Here we search for the pressure that gives InAlN2 (P-6m2) a density of 5.71 g/cm³, to within 0.02 g/cm³. The calculations are done with PBE, using Quantum ESPRESSO. It helps to know from the start that runs are possible only at 0, 4, 8 and 16 GPa and at no setting in between.

To start, we run the calculation at 0 GPa. It gives 5.43 g/cm³. The value so far is too low. We know that pressure raises the density, so the next setting should lie on the side this points to. We try 8 GPa, which gives 5.70 g/cm³. We have reached 5.71 g/cm³ within the tolerance, and the search ends here.